The aim of this series is to determine at which pressure the mean nearest-neighbour distance of MgAl2O4 (spinel) reaches 1.9200 Å, within 0.0009 Å. Calculations with PET-OMAD-S in UPET are used to answer this. It should be noted that results can be obtained only at 0, 1.5, 3 and 4.5 GPa.

The initial run was made at 0 GPa and produced 1.9272 Å. Because pressure usually brings the atoms closer together, a value that is too high indicates which side of the range to pursue. The run at 3 GPa was chosen on that basis and yields 1.9178 Å. Since the target falls between the values obtained at 0 GPa and 3 GPa, an intermediate setting, 1.5 GPa, was chosen next. The result was 1.9225 Å. The search ends without a setting that satisfies the tolerance. The target of 1.9200 Å falls between the results for the adjacent settings 1.5 GPa and 3 GPa, and both remain outside the tolerance. Of these, 3 GPa comes closest, giving 1.9178 Å. A straight line between the two results would reach the target at about 2.3 GPa.